In this search, the setting that changes is the biaxial strain in the (100) plane, and the goal is a mean nearest-neighbour distance of 2.569 Å for Zr2HfTiSi4 (Pm), within 0.001 Å. All runs use PBEsol in VASP. The calculations can only be carried out at a fixed set of settings, namely 0, +0.8, +1.6 and +2.4 %.

The search opens at +0.8 %, with a result of 2.561 Å.

The value so far is too low. Since stretching a crystal usually moves its atoms apart, the next setting to try is +1.6 %, on the side this points to. It gives 2.569 Å. With this, the target of 2.569 Å is met within the tolerance, and no further runs are needed.